## Matching a set longitudinal speed of sound within crystals that contain palladium

The search covers 17 crystals that contain palladium and seeks a longitudinal speed of sound of 6.31 km/s, within 0.10 km/s, using PET-OMat-S in UPET for one candidate after another. For every candidate, the mean atomic mass is already known and appears in the table.

```
candidate      structure  mean atomic mass (u)
TiFePdSi2          I-4m2                 53.26
MnFe2CoNi6Pd6       I4mm                 76.01
MnAlNiPd            P4mm                 61.76
In3NiPd             P3m1                101.91
Co2NiPdSi4            P1                 49.41
MnFe4Pd3Pt2           Pm                 98.77
CuAgPdSn              Pm                 99.14
CuPd2Sn             P3m1                 98.77
Ni3Pd2              C2/m                 77.78
Cu2AuPdSn2          I4mm                111.32
MnFe3Pd4          I4/mmm                 81.02
VPdPt               Fmm2                117.48
InPd2Sb           Pmn2_1                112.36
PdPtSi2               Pm                 89.42
Pd2SiGe           Pmc2_1                 78.39
FeNiPd2             P2/m                 81.84
Pd2PtRuSi4            Pm                 77.67
```

In earlier results for crystals that contain palladium, the longitudinal speed of sound is mostly lower when the mean atomic mass is higher. The candidates are chosen with this in mind.

Starting with Ni3Pd2, the search obtains 5.10 km/s. Since the value lies below the target, the search picks Co2NiPdSi4, whose mean atomic mass of 49.41 u is lower. It gives 6.34 km/s. After two runs, Co2NiPdSi4 reaches the target with a value of 6.34 km/s.